What biaxial strain in the (0001) plane gives Si6GePb2C7 (P3m1) the density we want?

The aim is to find the biaxial strain in the (0001) plane that gives Si6GePb2C7 (P3m1) a density of 5.95 g/cm³, within 0.02 g/cm³. This is worked out with a series of calculations using rev-vdW-DF2 in VASP 6.6.1. The possible settings are -3.6, -2.4, -1.2 and 0 %. Runs at other values are not an option.

We start at 0 % and get 5.54 g/cm³.

The value so far is too low. Since stretching a crystal usually lowers its density, the next setting to try is −1.2 %, which gives 5.66 g/cm³.

A straight line through the last two runs reaches the target at about −4.1 %. The nearest available setting is −3.6 %, which gives 5.95 g/cm³.

With this result inside the tolerance, the search is complete after three runs.